I looked for the biaxial strain in the (111) plane at which ScS (rock salt) has a volume per atom of 17.898 Å³, allowing 0.030 Å³ either way, using PET-MAD-S 1.6 in UPET 0.3.1. Only the settings 0, +1, +2 and +3 % can be run, and no values in between.

The first run, at +3 %, gave 18.268 Å³.

It is known that stretching a crystal usually gives it more volume. As the value was too high, the next run used +1 %, and the result was 17.894 Å³.

As this is within the tolerance, no further runs were needed. The search took two runs in total.

If one interpolates between the runs, a value of exactly 17.898 Å³ corresponds to about +1.02 %.